# Control of mean nearest-neighbour distance in Fe3Co2 (I4/mmm) by biaxial strain in the (001) plane

Problem: determine the biaxial strain in the (001) plane that gives Fe3Co2 (I4/mmm) a mean nearest-neighbour distance of 2.469 Å ± 0.001 Å. Method: MEAM, as run in LAMMPS. For this question, the available settings are 0, +0.75, +1.5 and +2.25 % only.

We begin at +0.75 %, which yields 2.474 Å.

So far the value is too high. It is known that stretching a crystal usually moves its atoms apart. The search therefore moves to 0 %, with the result 2.470 Å. The target is reached within the tolerance after two runs, and the search ends here.